Target: a minimum optical phonon frequency of 340.17 cm⁻¹ for InP (zinc blende), within 0.90 cm⁻¹, set by biaxial strain in the (001) plane. Runs use GFN1-xTB in tblite. Runs can be performed at -2, -1, +1 and +2 % and at no other setting.

At +1 %, the first result is 327.47 cm⁻¹. Since the result is too low and the direction is not yet known, a second run at +2 % follows, giving 322.08 cm⁻¹.

A straight line through the last two runs reaches the target at about -1.4 %. The nearest available setting, -1 %, gives 336.62 cm⁻¹. By a straight line through the last two results, the target lies at about -1.7 %. Run at the nearest setting, -2 %: 340.19 cm⁻¹. The result is within the tolerance, so the search stops here, after four runs.

Below, the same runs appear in the order in which they were carried out.

```
strain (%)  min. optical phonon at Γ (cm⁻¹)
1                                    327.47
2                                    322.08
-1                                   336.62
-2                                   340.19
```